### Maximum atomic spin moment among crystals that contain nickel

Out of 13 crystals that contain nickel, we want the one with a maximum atomic spin moment of 2.57 μB, within 0.10 μB. Calculations use PBEsol in FLEUR and treat one candidate at a time. We did not relax the structures again, since they had already been relaxed with PBE.

Previous calculations have already given the density of states near the Fermi level of all candidates, summarised below.

| candidate | structure | DOS within 0.2 eV of the Fermi level (states/eV per atom) |
|---|---|---|
| Ni3Pd | Cmmm | 1.532 |
| Mn3Ni | Cu3Au type | 1.403 |
| MnNi | R-3m | 1.735 |
| FeNiO3 | R-3 | 0.683 |
| Ni2PdPt | Pmmm | 1.559 |
| Fe2Co3Ni3 | P-4m2 | 0.791 |
| Ni5Cu3 | I4/mmm | 1.300 |
| Fe4NiPd2Pt | C2/m | 0.659 |
| AlNi6Ru | P4/mmm | 1.207 |
| BeFeNi2 | P4/mmm | 0.533 |
| MnFe4Ni3Pt2 | P4mm | 0.818 |
| Ni3Cu | Cmmm | 1.325 |
| Fe4Ni | I4/mmm | 0.815 |

For crystals that contain nickel, earlier results suggest a simple rule: a higher density of states near the Fermi level usually means a smaller maximum atomic spin moment. We let this rule steer the search.

For Mn3Ni, the first crystal we calculate, the maximum atomic spin moment is 0.00 μB.

With the value too low, the next choice is BeFeNi2, which has a lower density of states near the Fermi level of 0.533 states/eV per atom and gives 2.61 μB.

We have found the crystal we were looking for, after two runs.